## Tuning the density of ScInCu2O4 (C2/m) by biaxial strain in the (100) plane

For ScInCu2O4 (C2/m), the biaxial strain in the (100) plane is varied until the density is 5.07 g/cm³ within 0.01 g/cm³. All runs use SevenNet-0 in SevenNet. The settings open to calculation are 0, +1.2, +2.4 and +3.6 %, and no others.

At +2.4 % the result is 5.15 g/cm³.

The value so far is too high. Since stretching a crystal usually lowers its density, the next run uses +3.6 %, which gives 5.07 g/cm³.

The result is within the tolerance, and the search stops.